For TaCu3Se4 (P-43m), the task is to tune the share of Se replaced by S until the volume per atom is 20.59 Å³, within 0.10 Å³. Each setting is calculated with PBEsol in VASP. The calculations can be done at 0, 25, 50, 75 and 100 % and at no other settings.

The first run, at 100 %, gives 20.08 Å³. The first run already used the setting at the end of the range, and its value came out too low. Only settings on one side remain, so the next run used 75 %, which gave 20.52 Å³. This result is inside the tolerance, so the search is complete.